Using VASP and LDA, the effective electron mass is calculated for candidates from a set of 14 crystals that contain lead, one at a time, until a value within 0.010 mₑ of 0.511 mₑ is found. The band gap of each candidate, known from earlier calculations, is listed below.

| candidate | structure | band gap (eV) |
|---|---|---|
| NaZrNbPbO6 | F-43m | 2.50 |
| SrPbO2 | Pmc2_1 | 1.06 |
| Cs4GeSnPb2I12 | Pm | 1.83 |
| Cs2SnPbI6 | P4/m | 0.57 |
| TaPb2BiO6 | I4/m | 1.15 |
| Hf2SnPbO6 | Amm2 | 2.22 |
| RbKPb2O3 | R-3m | 1.37 |
| Sr2HfPbO6 | Amm2 | 1.06 |
| PbSnS2 | R3m | 0.65 |
| SrCaPb2O6 | I-42m | 0.33 |
| Ba4ZrPb3O12 | Im-3m | 0.87 |
| Cd4PbSeS4 | I-4m2 | 0.96 |
| Sr2ZrPbO6 | P4/mmm | 2.11 |
| SiSnPbO6 | P2 | 1.45 |

Earlier results for crystals that contain lead show that those with a larger band gap mostly have a larger effective electron mass. This guides the choice of candidates.

1. Candidate 1: PbSnS2. Calculated effective electron mass: 0.385 mₑ.
2. To raise the result, SiSnPbO6 is chosen, whose band gap is larger (1.45 eV). Its value is 0.515 mₑ.

This crystal is the one sought, and the search ends.